To identify which of 9 crystals of space group Pc reaches a band gap of 4.115 eV within 0.090 eV, the band gap is calculated candidate by candidate with r2SCAN+rVV10 as implemented in the unnamed code.

The following table lists the candidates together with their mean nearest-neighbour distance, taken from earlier calculations.

```
candidate,mean nearest-neighbour distance (Å)
TaAlO4,1.86
LuTaO4,1.95
NaLiNb2Br12,2.55
GePS3,2.11
ScTaO4,1.99
SnPS3,2.16
MgZnSi2N4,1.82
SiPS3,2.09
ZrVO4,1.89
```

In earlier results for crystals of space group Pc, crystals with a larger mean nearest-neighbour distance were mostly found to have a smaller band gap, and this was taken into account in choosing the next candidate.

A value of 1.700 eV is found for the first candidate, NaLiNb2Br12.

This result is too low, so a crystal with a smaller mean nearest-neighbour distance is taken next: GePS3, with a mean nearest-neighbour distance of 2.11 Å. It gives 2.353 eV.

The result lies below the target. Accordingly, TaAlO4, whose mean nearest-neighbour distance of 1.86 Å is smaller, is calculated next and gives 3.793 eV.

The value is too low, and MgZnSi2N4, having a smaller mean nearest-neighbour distance of 1.82 Å, is therefore examined. It gives 4.058 eV.

This crystal is therefore the one that was sought, and the search was concluded after four runs.